The question here is at which pressure the mean nearest-neighbour distance of VGa3 (Pm-3n) reaches 2.45 Å, within 0.01 Å. I answered it with MACE-MPA-0 calculations in MACE. Runs are possible only at the following settings: 0, 10, 15 and 20 GPa.

The search begins at 0 GPa. Here the result is 2.57 Å. So far the result is too high. Since pressure usually brings the atoms closer together, the next setting should be 15 GPa. The run with 15 GPa gives 2.47 Å.

A straight line through the last two runs reaches the target at about 18.0 GPa. The nearest available setting is 20 GPa. It gives 2.45 Å. The result matches 2.45 Å within the tolerance. So the search stops after three runs.